The search seeks, among 8 films with (10-10) faces, one with a surface energy of 0.62 J/m² to within 0.07 J/m², calculating each candidate in turn with r2SCAN in VASP 6.6.1. The table lists the mean nearest-neighbour distance of each candidate as obtained in earlier calculations.

\begin{tabular}{lrrr}
\hline
candidate & crystal structure & film & mean nearest-neighbour distance (Å) \\
\hline
LiGaPb2O6(10-10) & P-31m & 9.3 Å & 1.9340 \\
MgS(10-10) & wurtzite & 7.0 Å & 2.3599 \\
HfN(10-10) & NiAs type & 5.4 Å & 2.1679 \\
AlInAs2(10-10) & P-3m1 & 13.3 Å & 2.6089 \\
ZnTe(10-10) & P6\_3mc & 7.4 Å & 2.5575 \\
Mg2Cu3Si(10-10) & P6\_3/mmc & 4.3 Å & 2.5222 \\
HgS(10-10) & wurtzite & 14.4 Å & 2.5170 \\
LiC6(10-10) & P6/mmm & 3.7 Å & 1.4639 \\
\hline
\end{tabular}

The choice is guided by earlier results for films with (10-10) faces, in which the surface energy is mostly lower where the mean nearest-neighbour distance is larger.

1. Starting with LiGaPb2O6(10-10), the result is 1.18 J/m².
2. Too high, so the search turns to a larger mean nearest-neighbour distance, choosing HfN(10-10) (2.1679 Å), which gives 2.12 J/m².
3. Contrary to the rule of thumb, HfN(10-10) departs further from the target, showing that mean nearest-neighbour distance does not decide alone. To lower the result, AlInAs2(10-10), with a larger mean nearest-neighbour distance of 2.6089 Å, is calculated next: 0.57 J/m².

This crystal meets the criterion, and the search concludes after three runs.